Among 9 films with (001) faces that contain sulfur, we search for one whose electron affinity is 3.7 eV within 0.1 eV. The candidates are calculated one by one with LAK, using VASP 6.6.1. Structural relaxation was done beforehand with PBEsol.

We start from results that are already available. Earlier calculations give the following values of band gap for the candidates.

| candidate | crystal structure | film | band gap (eV) |
|---|---|---|---|
| Sr3Zn2S5(001) | – | 15 Å, Zn at the surface | 0.8 |
| Sr3Pb2S5(001) | – | 15 Å, Pb at the surface | 1.8 |
| BaSeS3(001) | P2_1/m | 13.6 Å | 1.6 |
| PbS(001) | rock salt | 14.7 Å | 1.3 |
| SrS(001) | – | 15 Å, Sr at the surface | 3.1 |
| CdS(001) | rock salt | 8.1 Å | 0.7 |
| SnS2(001) | Fd-3m | 10.3 Å | 1.4 |
| Sr3Cd2S5(001) | – | 15 Å, Cd at the surface | 1.1 |
| Ge3Sn3S4O8(001) | – | 8 Å, S at the surface | 1.0 |

In films with (001) faces that contain sulfur, as earlier results show, the electron affinity mostly decreases as the band gap becomes larger. This served as our guide in the search. First we calculate Ge3Sn3S4O8(001) and obtain 5.6 eV. To bring the value down, we take Sr3Pb2S5(001), which has a larger band gap (1.8 eV). This gives 3.0 eV. The next candidate is chosen with a straight line through the last two results, which meets the target at a band gap of about 1.6 eV. This is closest to BaSeS3(001) (1.6 eV), which gives 3.7 eV. With 3.7 eV, BaSeS3(001) is within tolerance, so it is the answer. In total we needed three runs.